BaClF (P4/nmm): adjusting share of F replaced by H to reach a set band gap

To find the share of F replaced by H at which the band gap of BaClF (P4/nmm) comes to 3.5 eV within 0.1 eV, we ran PBE calculations in GPAW 26.7.0. The possible settings were 0, 25, 50, 75 and 100 %, and runs were restricted to these.

The first run, at 50 %, gave 3.9 eV.

Because the value was too high and one run gave no direction, we made a second run at 75 %. It came out at 3.8 eV.

This moved toward the target without reaching it, so we continued to 100 %. The result was 3.5 eV.

The value was within the tolerance, so we stopped after three runs.